Which pressure gives ZrMo2 (cubic Laves) a product of resistivity and mean free path of 11.286 ×10⁻¹⁶ Ω m², to within 0.030 ×10⁻¹⁶ Ω m²? Runs with PBEsol in the unnamed code settle the question. You can run the calculation only at 0, 2.5, 5 and 10 GPa.

A first calculation at 0 GPa gives 11.434 ×10⁻¹⁶ Ω m². The first value is too high, and the setting behind it already lies at the edge of the range. The remaining candidates all lie on one side, and 2.5 GPa comes next. It yields 11.289 ×10⁻¹⁶ Ω m². With this result the search is complete.